At which share of Ge replaced by C does the Young's modulus of Si5Ge6Sn (Pm) come to 149 GPa, to within 10 GPa? We answer this question with PBEsol calculations in the unnamed plane-wave code. The admissible settings for a run are 0, 50, 83.3 and 100 %. No other values can be treated.

The calculation at 0 %, our starting point, gives 125 GPa.

The first run was placed at one end of the range of settings, and its result came out too low. Only settings on one side are left to try, so the search moves to 83.3 %, which gives 259 GPa.

Between 0 % and 83.3 % the target must be crossed. Accordingly we calculate at 50 % and find 153 GPa.

The result is within the tolerance, so the target of 149 GPa is met and no further runs are needed.